Calculations with PBE in the unnamed plane-wave code were used to determine at which share of As replaced by P the lattice parameter c of K2NaAlAs2 (Ibam) came to 6.4202 Å, within 0.0100 Å. Runs could be performed only at 0, 25, 50, 75 and 100 %.

The search began at 75 %, which gave 6.3678 Å.

The value lay below the target, but one run did not indicate the direction of change. A second run at 50 % gave 6.4149 Å. At 50 % the result, 6.4149 Å, met the target, so no further runs were needed beyond these two runs.